At which pressure does InBSb2 (R3m) reach a mean nearest-neighbour distance of 2.4117 Å, within 0.0020 Å? Runs with AM05 in VASP answer this. The available settings are 0, 1.5, 3 and 4.5 GPa, and no others can be run.

At 3 GPa the result is 2.3960 Å. As pressure usually brings the atoms closer together, a value that is too low calls for a step toward 0 GPa. That run gives 2.4277 Å. Drawing a line through the last two results gives about 1.5 GPa. At 1.5 GPa the result is 2.4110 Å. This is within tolerance of the target, so the search ends.

For reference, the full sequence of runs is collected in the following table.

| pressure (GPa) | mean nearest-neighbour distance (Å) |
|---|---|
| 3 | 2.3960 |
| 0 | 2.4277 |
| 1.5 | 2.4110 |